We have 10 crystals of space group R-3m that contain chlorine and want one with a formation energy of -1.4645 eV/atom, within 0.0600 eV/atom. The formation energy is calculated for one candidate at a time, with PBE using Quantum ESPRESSO 7.5. For each candidate, the volume per atom is known from earlier calculations:

| candidate | volume per atom (Å³) |
|---|---|
| In2PCl | 25.658 |
| Na2V3Cl8 | 23.821 |
| CuAg3Br2Cl2 | 22.035 |
| CsNaCl2 | 32.442 |
| KNaCl2 | 27.435 |
| GePbCl4 | 26.721 |
| K4NaCl5 | 30.438 |
| Cd2AsCl | 24.734 |
| CsK3Cl4 | 34.880 |
| Na2Ti3Cl8 | 23.832 |

For crystals of space group R-3m that contain chlorine, a larger volume per atom has mostly gone together with a lower formation energy in earlier results. We use this to decide which candidate to try. We begin with K4NaCl5. Its formation energy comes out as -1.9552 eV/atom. That is too low, so the next candidate should have a smaller volume per atom: KNaCl2, at 27.435 Å³. It gives -1.9025 eV/atom. Below the target: a smaller volume per atom is needed, and Na2Ti3Cl8, at 23.832 Å³, gives -1.5455 eV/atom. A straight line through the last two results puts the target at a volume per atom of about 23.015 Å³. Of the remaining candidates, Na2V3Cl8 comes nearest, with 23.821 Å³, and gives -1.3898 eV/atom. After four runs, it is worth taking stock. The rule behind the search, together with the values computed so far, places the wanted volume per atom between 23.821 Å³ and 23.832 Å³. None of the candidates left to try has a value in that interval, so the search stops at this point. Of the crystals computed, Na2V3Cl8 came closest, at -1.3898 eV/atom.